**Which of the point defects in crystals that contain indium has the wanted maximum gap near the Fermi level**

Here are 11 point defects in crystals that contain indium. We want one whose maximum gap near the Fermi level comes to 1.98 eV, within 0.10 eV. Candidates are calculated one after another with r2SCAN in VASP.

Earlier calculations already give the distance to the site's neighbours of each candidate. The table below lists them.

\begin{tabular}{lrrr}
\hline
candidate & crystal structure & defect & mean distance to neighbours (Å) \\
\hline
AlInAsP & Pmm2 & Mg-doped, cell of 32 atoms & 2.552 \\
Y3Sc2InN6 & P2/m & Sr-doped, cell of 24 atoms & 2.543 \\
MgAlInO4 & Imma & Si-doped, cell of 28 atoms & 1.817 \\
Sc3InN4 & I4/mmm & Sn-doped, cell of 32 atoms & 2.243 \\
Ga4InP5 & R3m & 25\% Zn & 2.373 \\
InBO3 & R-3c & 4.17\% N & 1.453 \\
In2AsP & R3m & Zn-doped, cell of 28 atoms & 2.439 \\
Al2GaIn3N6 & P3m1 & Sc-doped, cell of 36 atoms & 2.071 \\
GaIn3P4 & R3m & Cd-doped, cell of 32 atoms & 2.533 \\
In8As5P3 & P2 & 6.25\% Sn & 2.668 \\
ScAlIn2O6 & R3 & Ge-doped, cell of 40 atoms & 1.945 \\
\hline
\end{tabular}

Among point defects in crystals that contain indium, a larger distance to the site's neighbours usually goes with a smaller maximum gap near the Fermi level. The search uses this as a guide.

1. The first candidate is In8As5P3 with 6.25% Sn. Its maximum gap near the Fermi level comes out at 0.26 eV.
2. The result is too low. The next pick is Sc-doped Al2GaIn3N6, with a smaller distance to the site's neighbours of 2.071 Å. It returns 0.78 eV.
3. That is too low, so the next candidate should have a smaller distance to the site's neighbours. The choice is InBO3 with 4.17% N, whose distance to the site's neighbours is 1.453 Å. It gives 2.05 eV.

That makes this crystal the answer. It took three runs to find it.